**Search among crystals that contain iridium for a given density**

Among 13 crystals that contain iridium, we look for one with a density of 13.717 g/cm³, to within 0.300 g/cm³. Candidates are calculated one after another with MACE-MPA-0 in MACE 0.3.16.

Known in advance for every candidate: the mean atomic mass.

```
candidate     structure  mean atomic mass (u)
IrRu4                Cm                 119.3
LiScIr4O8         F-43m                  67.8
NiIr3Si4             R3                  93.5
MgMn5Ir2           Amm2                  85.4
Ir4SiGe            R-3m                 144.9
BaIrGe           P4/nmm                 134.1
MnFe7Ni5Ir         P4mm                  66.5
CoIr3              Pmmm                 158.9
AlCuIr             P3m1                  94.2
HfVIrWO8           Pmmm                  61.1
Co2Ir              P3m1                 103.4
Ir3WO8             Cmmm                  74.0
NiPdIr2SiGe3         Pm                  99.4
```

For crystals that contain iridium, earlier results indicate that the density is mostly higher where the mean atomic mass is higher. The choice of candidates follows this trend.

We start with IrRu4. The result is 14.181 g/cm³. The value is above the target. The next candidate, Co2Ir, has a lower mean atomic mass of 103.4 u and yields 13.845 g/cm³. This crystal meets the target 13.717 g/cm³ within the tolerance, so it is the one sought. The search ends after two runs.